## A screen of crystals that contain tungsten by mean nearest-neighbour distance

This brief searches 12 crystals that contain tungsten for one whose mean nearest-neighbour distance is 2.4570 Å, to within 0.0300 Å. Each candidate is calculated in turn with PBEsol, using CP2K. The candidates and their known values of the mean atomic mass are given below.

```
candidate    structure  mean atomic mass (u)
Ti3WO8            C222                 37.95
Zr3CoRuWSi3         Pm                 77.97
WSe3         ReO3 type                105.19
Li6WSnS8         P-42m                 37.54
Ti3Ta2WSi2          Pm                 93.19
WAs           wurtzite                129.38
HfTi3WC5           R3m                 56.60
TiTaCo9W          P4mm                 78.59
IrWO5             Amm2                 65.15
Ta2W3             Fmmm                182.68
WSb2              Pa-3                142.45
Ti3V2WSi2           Pm                 60.69
```

For crystals that contain tungsten, earlier results suggest that the mean atomic mass and the mean nearest-neighbour distance tend to rise together. Candidates with a higher mean atomic mass are therefore expected to have a larger mean nearest-neighbour distance. Calculating IrWO5 first gives a mean nearest-neighbour distance of 1.8810 Å. This is too low, so a crystal with a higher mean atomic mass is tried next: WSb2, whose mean atomic mass is 142.45 u. It gives 2.7587 Å. A linear estimate based on the last two results points to a mean atomic mass of about 115.88 u, and WSe3, the nearest remaining candidate at 105.19 u, yields 2.4493 Å. The result is close enough to 2.4570 Å, so this crystal is the one the search was looking for.